For YAl4GaN6 (Cm), the volume per atom depends on the biaxial strain in the (100) plane. The search seeks a volume per atom of 12.18 Å³, within 0.03 Å³. The calculations use MACE with MACE-MPA-0. The possible settings are 0, +1.5, +3 and +4.5 %. Values between them were not calculated.

A first calculation at 0 % yields 11.97 Å³. The last result was too low. In general, stretching a crystal usually gives it more volume. This led to +1.5 % as the next setting, with a result of 12.18 Å³. The result lies within the tolerance. No further runs were needed.